Ba2TaIrO6 (P4/mmm): finding the right biaxial strain in the (001) plane for a target volume per atom

Looking for the biaxial strain in the (001) plane that puts the volume per atom of Ba2TaIrO6 (P4/mmm) at 14.540 Å³ to within 0.050 Å³, using r2SCAN calculations in VASP. The available settings are limited to 0, +1.5, +3 and +4.5 %, and the answer must be sought among these.

The first run, at 0 %, gives 13.558 Å³. The value so far is too low. Since stretching a crystal usually gives it more volume, the next run uses +3 %, which gives 14.212 Å³. Going by a linear estimate, about +4.5 %. The nearest setting is +4.5 %, giving 14.552 Å³. That is within the tolerance, so the search stops here after three runs.

All runs so far, in the order we ran them:

```
strain (%),volume per atom (Å³)
0,13.558
3,14.212
4.5,14.552
```